Films that contain titanium: looking for a suitable density of states near the Fermi level

I looked for one of 9 films that contain titanium with a density of states near the Fermi level of 0.932 states/eV per atom within 0.040 states/eV per atom, calculating the candidates one by one with PBEsol in the unnamed plane-wave code. The candidates' mean nearest-neighbour distances, from calculations done earlier, are set out in this table:

```
candidate,crystal structure,film,mean nearest-neighbour distance (Å)
Ti2ZnSn(110),Pmmm,4.7 Å,2.71
TiVC2(110),P4/mmm,6.3 Å,2.05
Ti2Nb2SO7(100),–,"13 Å, S at the surface",1.97
TiWO4(100),Pmma,7.9 Å,1.86
ZrTi4N5(100),C2/m,8.8 Å,1.99
Ti2MoGe2(101),P4/mbm,12.3 Å,2.52
Ti2Ga(10-10),P6_3/mmc,15.5 Å,2.59
ZrTi3N4(010),C2/m,7.6 Å,2.02
TiFe(110),–,"8 Å, Fe at the surface",2.46
```

Past results for films that contain titanium show the mean nearest-neighbour distance and density of states near the Fermi level rising together for the most part, with a larger mean nearest-neighbour distance generally meaning a higher density of states near the Fermi level. That shaped the order of the search.

1. For Ti2Ga(10-10), the first candidate, the density of states near the Fermi level came out as 1.412 states/eV per atom.
2. Since the result is above the target, I picked TiVC2(110), whose mean nearest-neighbour distance is smaller, at 2.05 Å. It came out at 0.280 states/eV per atom.
3. A straight line through the last two results puts the target at a mean nearest-neighbour distance of about 2.36 Å. Of those left, TiFe(110) comes nearest with 2.46 Å, and it gave 0.948 states/eV per atom.

So this is the crystal in question, and the search ended after three runs.